### Tuning the volume per atom of Cd2TeSe (P-4m2) by biaxial strain in the (110) plane

To find the biaxial strain in the (110) plane that brings the volume per atom of Cd2TeSe (P-4m2) to 32.79 Å³ (within 0.05 Å³), a series of PET-OMat-S calculations was run in UPET. Runs are available only at -3.6, -2.4, -1.2 and 0 %.

Run 1 was made at −2.4 % and gave 32.45 Å³. So far the value is too low, and stretching a crystal usually gives it more volume. On that basis 0 % is next. Outcome: 33.05 Å³. From the last two points, a linear estimate places the target at about −1.0 %. The run at −1.2 %, the closest setting, returns 32.76 Å³. That is within tolerance of the target, so the search stops here.